### Reaching a set lattice parameter c in Cu (hcp) by adjusting the pressure

At which pressure does the lattice parameter c of Cu (hcp) come to 4.1573 Å, within 0.0040 Å? Calculations with PBE in Quantum ESPRESSO answer this. Results are available for 0, 3, 6 and 9 GPa, and nowhere in between.

The search opens with a run at 6 GPa, which gives 4.1375 Å.

It is known that pressure usually shortens the lattice parameters. With the current value too low, the next setting is 0 GPa, and it gives 4.1870 Å.

By a linear estimate from the last two runs, the target lies at about 3.6 GPa. Running at 3 GPa, the nearest available setting, gives 4.1596 Å.

With the target of 4.1573 Å met within the tolerance, the search ends.

The table below lists every run described above, in the order in which they were made.

```
pressure (GPa)   c (Å)
6               4.1375
0               4.1870
3               4.1596
```